Screening of crystals that contain antimony for a target minimum direct gap

The aim of this search is to identify, among 13 crystals that contain antimony, one whose minimum direct gap equals 0.5 eV to within 0.1 eV. Each candidate was calculated individually with VASP 6.6.1 at the HSEsol level. The atomic positions and cell parameters used were those obtained from a previous LDA relaxation. Known values of mean atomic mass for the candidates are collected in the table below.

```
candidate      structure  mean atomic mass (u)
In3Sb2As           I-4m2                110.48
GaAlSb2             P3m1                 85.06
Al3Sb2As           I-4m2                 66.56
Ga3SbAsP            Imm2                 72.80
Al3Ga3Sb5As         P3m1                 81.15
Ga3Sb2As           I-4m2                 87.94
Ba2TaSbO6          Fm-3m                 67.34
ZnSnSb2            I-42d                106.90
InSb         zinc blende                118.29
AlIn2Sb3            P3m1                103.65
In4Sb3P            P-43m                106.94
VSbO5               Amm2                 36.10
Al2InSb3            P3m1                 89.01
```

Previous results for crystals that contain antimony show a general tendency for the minimum direct gap to be smaller when the mean atomic mass is higher, and candidates were chosen with this in mind. The first candidate is Ga3SbAsP, for which the minimum direct gap comes out at 1.2 eV. Since the result is too high, a candidate with a higher mean atomic mass was selected, namely Al2InSb3 (89.01 u), which gives 1.6 eV. The result for Al2InSb3 moved away from the target, contrary to the rule of thumb, so the mean atomic mass is evidently not the only factor. As the result exceeds the target, we turned to InSb, whose mean atomic mass is higher (118.29 u). The calculated value is 0.6 eV. The search thus ends with this crystal, whose value agrees with the target of 0.5 eV within the tolerance.